The question is at which biaxial strain in the (0001) plane the phonon-limited electron mobility at 300 K in the strained plane of ZnBeTeSe (P3m1) reaches 793 cm²/(V s), within 4 cm²/(V s). It is answered by PBEsol calculations in Quantum ESPRESSO 7.5. For the mobility, the bands were fitted to HSE06 in VASP, and the electron–phonon couplings come from a GGA in Quantum ESPRESSO. The runs are restricted to -1.5, -1, -0.5 and 0 %.

The search is started at 0 %, where 781 cm²/(V s) results. Too low a value was returned by the first run, made at an extreme setting. This left settings on a single side, of which −0.5 % was taken next. It gave 802 cm²/(V s). Between the neighbouring settings −0.5 % and 0 % the target of 793 cm²/(V s) is crossed, yet neither result falls within the tolerance. The best result, 802 cm²/(V s), was obtained at −0.5 %. If a straight line is drawn between the two results, 793 cm²/(V s) is reached at about −0.29 %.